The aim is to find the biaxial strain in the (100) plane at which the minimum direct gap of ZrGeO4 (Pmn2_1) reaches 1.90 eV, within 0.03 eV. This is determined from revPBE calculations in FLEUR. All structures had previously been relaxed with r2SCAN. The available settings are limited to -1.5, 0, +1.5 and +3 %.

The initial run is at 0 %. It gives 2.09 eV.

Too high so far. To find out which way to go, a second run is made at +3 %, with the result 1.77 eV.

The linear estimate from the last two runs is about +1.8 %. The closest setting that can be run is +1.5 %, and it gives 1.92 eV.

The result lies close enough to the target of 1.90 eV, so no further run is needed.